Among 16 crystals of two elements, one was sought with a bulk modulus of 196 GPa, within 8 GPa. The vdW-DF-C09 calculations, run in SIESTA, took one candidate at a time. Below are the candidates together with their mean nearest-neighbour distance, as found in earlier calculations.

```
candidate,mean nearest-neighbour distance (Å)
MgSe (zinc blende),2.593
Ni3Pt (Cu3Au type),2.550
SiSn (zinc blende),2.618
Al3S4 (Fd-3m),2.350
SiGe (zinc blende),2.422
Li2Se (antifluorite),2.600
Cd2Si (antifluorite),2.769
CdSe (zinc blende),2.655
Mg3P2 (P-3m1),2.602
SrH2 (Pnma),2.455
InN (zinc blende),2.180
HfS2 (CdI2 type),2.536
HfO2 (I4_1/amd),2.057
TiO2 (Pa-3),1.982
InAs (wurtzite),2.655
InSb (wurtzite),2.840
```

For crystals of two elements, earlier results suggested that a larger mean nearest-neighbour distance usually meant a lower bulk modulus, so the search followed that lead.

Li2Se was calculated first. Its bulk modulus came to 30 GPa. That was too low, so the next candidate had a smaller mean nearest-neighbour distance: HfO2, with 2.057 Å. It gave 191 GPa. With that result, the search had found its crystal after two runs.